Among 8 crystals of space group I4/m that contain tellurium, one with a formation energy of -0.201 eV/atom, within 0.030 eV/atom, is sought. Calculations use PBEsol in Quantum ESPRESSO, one candidate per run.

Volume per atom for each candidate, from earlier calculations:

```
candidate  volume per atom (Å³)
In2Te5                    33.03
Zr5Te4                    24.37
Nb5Te4                    21.40
Sr2CdTeS6                 24.18
Pb5TeS4                   27.22
B2Te5                     25.42
Tl2Te5                    33.39
Ga2Te5                    30.03
```

Guide for crystals of space group I4/m that contain tellurium: a larger volume per atom mostly means a higher formation energy, according to earlier results. The first candidate is Tl2Te5, with a formation energy of -0.007 eV/atom. The result is above the target, so the next candidate has a smaller volume per atom: Ga2Te5, at 30.03 Å³. It gives -0.210 eV/atom. This crystal is the one sought. The search is complete.